## Finding the thickness of a film with (10-10) faces that gives AlNi (R-3m) a chosen surface energy

For AlNi (R-3m), the surface energy is to reach 1.85 J/m², within 0.01 J/m². The thickness of a film with (10-10) faces needed for this is found with EAM calculations in LAMMPS 22 Jul 2025. The calculations cover only the settings 3.9, 5.5, 7.1 and 8.7 Å.

A first run is made at 5.5 Å. The result is 1.79 J/m². The result is too low, but one run cannot show which way to move. A second run at 3.9 Å gives 1.85 J/m². This is within the tolerance. The search ends here.